### The pressure at which GeAs2Te3S (Imm2) attains a prescribed lattice parameter a

The aim is to find the pressure at which the lattice parameter a of GeAs2Te3S (Imm2) reaches 5.6593 Å within 0.0070 Å. Each run uses PBE in VASP. Only the settings 0, 1, 2 and 3 GPa are available for calculation.

Starting at 0 GPa, the result is 5.7146 Å. The search has so far given a value that is too high. We used the fact that pressure usually shortens the lattice parameters to choose the next setting. That setting is 1 GPa. The result is 5.6780 Å. A larger step in the same direction is needed. The run at 2 GPa gives 5.6443 Å. The search ends without a setting that meets the tolerance. The two neighbouring settings 1 GPa and 2 GPa bracket the target of 5.6593 Å. Their results both lie outside the tolerance. The closest result is 5.6443 Å, obtained with 2 GPa. Interpolating linearly between them gives about 1.6 GPa.